Which of 13 crystals of three elements has a minimum direct gap of 3.65 eV within 0.10 eV? Candidates calculated in turn with RPBE using GPAW. Relaxation was done separately, with PBEsol. Listed below: candidates and mean atomic mass (known beforehand).

| candidate | mean atomic mass (u) |
|---|---|
| HfMoO5 (I4mm) | 50.63 |
| NaInCl4 (R-3m) | 46.60 |
| ZrTiO4 (Pc) | 33.85 |
| AlIn2As3 (P3m1) | 80.23 |
| CuRhO2 (R-3m) | 49.61 |
| Li2ZrF6 (P-31m) | 24.34 |
| Al2GaSb3 (Cc) | 81.49 |
| MgZnO2 (Pmm2) | 30.42 |
| LuGa3O6 (Cm) | 48.01 |
| ScGaP2 (P3m1) | 44.16 |
| Si3SnO8 (P2/m) | 27.58 |
| ScAgS2 (R3m) | 54.24 |
| NaGaO2 (R-3m) | 31.18 |

Earlier results for crystals of three elements show that a higher mean atomic mass mostly goes with a smaller minimum direct gap. This guides the choice of candidates here.

Start with AlIn2As3: 0.37 eV. To bring the result up, ScGaP2 is calculated next, with a lower mean atomic mass of 44.16 u. It gives 1.58 eV. This is too low, so the next candidate has a lower mean atomic mass: Li2ZrF6, with 24.34 u. It gives 7.03 eV. From the last two results, linearly, target at mean atomic mass ≈ 36.63 u. ZrTiO4 comes closest with 33.85 u and gives 3.02 eV. Linear estimate puts the mean atomic mass at about 32.36 u, so NaGaO2 (31.18 u) is next. It gives 3.67 eV. This crystal fits. No further candidates checked.